Searching crystals that contain indium for a wanted band gap

I want to find which of 13 crystals that contain indium has a band gap of 1.743 eV, within 0.050 eV. I calculate the band gap for one candidate at a time with r2SCAN+D3(BJ) in the unnamed plane-wave code.

Earlier calculations give the following mean nearest-neighbour distances for the candidates:

| candidate | mean nearest-neighbour distance (Å) |
|---|---|
| Ga2InP3 (I-4m2) | 2.391 |
| GaIn3O6 (R3) | 2.040 |
| InTe (P-6m2) | 2.813 |
| ScInCdO4 (R3m) | 2.105 |
| Lu3InN4 (C2/m) | 2.343 |
| AlInP2 (P-4m2) | 2.416 |
| ScGaIn2O6 (R3) | 2.025 |
| Sc4In3N7 (C2/m) | 2.238 |
| AlGa2In3P6 (Cm) | 2.402 |
| Ga3InSe4 (P3m1) | 2.495 |
| GaInS3 (R3c) | 2.407 |
| In2S3 (Cmc2_1) | 2.480 |
| Ga4In2SeS5 (Cm) | 2.389 |

I go by a trend among crystals that contain indium: a larger mean nearest-neighbour distance usually comes with a smaller band gap.

For ScGaIn2O6, the first candidate, the result is 3.131 eV.

That is too high, so next is a crystal with a larger mean nearest-neighbour distance: Ga3InSe4, at 2.495 Å. It gives 1.158 eV.

By a straight line through the last two points, the target lies at a mean nearest-neighbour distance of about 2.356 Å. Of the candidates left, Lu3InN4 is closest with 2.343 Å. It gives 1.251 eV.

That falls short, so I went to a smaller mean nearest-neighbour distance with ScInCdO4 (2.105 Å): 1.757 eV.

Good enough: this crystal meets the target, and it took four runs.